### A target shear modulus among crystals that contain oxygen

Among 11 crystals that contain oxygen, one with a shear modulus of 48 GPa is sought, within 4 GPa. The shear modulus comes from MACE-MPA-0+D3(BJ) runs in MACE 0.3.16, one candidate after the other.

Each candidate's formation energy is already known from earlier calculations, as listed below.

```
candidate      structure  formation energy (eV/atom)
SnCO4                I-4                       -1.39
BaSrTi2O6          Fm-3m                       -3.35
MgZn2CdO4           Amm2                       -1.73
Zn2Ag4Si2S5O3         P1                       -0.92
HfZnCdGeO6            R3                       -2.21
Mg2ScGa3O8            Cm                       -2.58
MgZn3Cd2O6            Cm                       -1.63
Mg3Zn4CdO8            Pm                       -1.99
ZrTeO4              Cmmm                       -2.29
YAl2CNO             R-3m                       -1.66
Ce2SnO6            P-3m1                       -2.99
```

In earlier results for crystals that contain oxygen, formation energy and shear modulus mostly move in opposite directions. A candidate with a higher formation energy is therefore expected to have a lower shear modulus.

YAl2CNO comes first. Its shear modulus is 109 GPa. The last result is too high. A higher formation energy points to SnCO4 (-1.39 eV/atom), which gives 13 GPa. Linear estimate: a formation energy of about -1.49 eV/atom. Nearest remaining candidate: MgZn3Cd2O6, at -1.63 eV/atom. Result: 28 GPa. After three runs, no match has been found. The results and the guiding rule place the formation energy of the wanted crystal between -1.66 eV/atom and -1.63 eV/atom, but no untried candidate lies in that interval. The nearest value came from MgZn3Cd2O6: 28 GPa.